The aim is to identify which of 15 crystals that contain silver has a mean nearest-neighbour distance of 2.583 Å, within 0.040 Å. The mean nearest-neighbour distance is calculated for one candidate at a time, using PBEsol in VASP. The following table lists the candidates and their known mean atomic mass.

```
candidate           mean atomic mass (u)
LiAg3H4F8 (R-3m)                    30.4
Mg2AlAgS4 (I-42m)                   39.0
NiAg2 (I4/mmm)                      91.5
CuAg3Ge2S6 (P1)                     60.4
V3Ag (Cu3Au type)                   65.2
Eu2CuAgSb2 (P-6m2)                 119.8
Ag2PtF6 (P-3m1)                     58.3
V4Ag5 (I4/mmm)                      82.6
Zr3Ag (I4/mmm)                      95.4
Ni3Ag2SbO8 (R-3m)                   45.8
LiAg5Sn2 (Pm)                       98.0
LiAgPd2 (Heusler)                   81.9
ZnAg2Ge (F-43m)                     88.4
Al2NiCu2Ag3 (Amm2)                  70.4
AgBiO2 (P6_3/mmc)                   87.2
```

For crystals that contain silver, previous results indicate that the mean nearest-neighbour distance is mostly larger where the mean atomic mass is higher. The next candidate is chosen on this basis.

The first candidate is CuAg3Ge2S6, whose mean nearest-neighbour distance comes out as 2.290 Å.

Since the result falls short of the target, the next candidate should have a higher mean atomic mass. LiAgPd2, at 81.9 u, is selected and yields 2.670 Å.

This is too high, so a crystal with a lower mean atomic mass is chosen next: Al2NiCu2Ag3, with a mean atomic mass of 70.4 u. It gives 2.600 Å.

This crystal is therefore the one sought, and the search ends after three runs.